Selecting a crystal by bulk modulus from among crystals that contain carbon

Which of the 9 crystals that contain carbon has a bulk modulus of 71.94 GPa, to within 10.00 GPa? The bulk modulus is calculated for one candidate at a time with MACE-MPA-0 in MACE 0.3.16. Each candidate's formation energy has already been calculated. The values are summarised in the table below.

```json
[
  {"candidate": "GeSnPb4C4", "structure": "Imm2", "formation energy (eV/atom)": 1.0876},
  {"candidate": "AlWMoC", "structure": "P3m1", "formation energy (eV/atom)": -0.0647},
  {"candidate": "In2CO", "structure": "P-6m2", "formation energy (eV/atom)": -0.0719},
  {"candidate": "Fe3C2", "structure": "Pnma", "formation energy (eV/atom)": 0.1485},
  {"candidate": "HfVAlC", "structure": "P-6m2", "formation energy (eV/atom)": -0.5618},
  {"candidate": "GeSn2C", "structure": "R3m", "formation energy (eV/atom)": 0.5795},
  {"candidate": "Hf3Nb2C5", "structure": "R-3m", "formation energy (eV/atom)": -0.8465},
  {"candidate": "Ta2NbVC4", "structure": "P4/mmm", "formation energy (eV/atom)": -0.5900},
  {"candidate": "TaMo3C4", "structure": "Pm-3m", "formation energy (eV/atom)": -0.0339}
]
```

For crystals that contain carbon, earlier calculations indicate that a lower bulk modulus mostly accompanies a higher formation energy. The candidates are ranked accordingly.

1. The calculation for Ta2NbVC4, the first candidate, yields a bulk modulus of 343.13 GPa.
2. Too high. The next choice is GeSn2C, whose formation energy of 0.5795 eV/atom is higher, and it yields 73.43 GPa.

This crystal meets the target of 71.94 GPa, which concludes the search after two runs.